### Ta5Si3 (I4/mcm): solving for the biaxial strain in the (001) plane at a wanted mean nearest-neighbour distance

Target: mean nearest-neighbour distance of Ta5Si3 (I4/mcm) equal to 2.572 Å within 0.002 Å, varying biaxial strain in the (001) plane. Method PBEsol, code VASP. There are no runs outside 0, +0.8, +1.6 and +2.4 %, so intermediate settings cannot be checked.

I began at 0 % and got 2.552 Å. The value so far is too low. Since stretching a crystal usually moves its atoms apart, the next setting to try is +0.8 %, which gives 2.562 Å.

From a linear estimate the target lies at about +1.60 %, so next is +1.6 %, the closest available. It gives 2.573 Å. This meets the target within the tolerance. Total: three runs.

For reference, here are the runs in the sequence they were done.

| strain (%) | mean nearest-neighbour distance (Å) |
|---|---|
| 0 | 2.552 |
| 0.8 | 2.562 |
| 1.6 | 2.573 |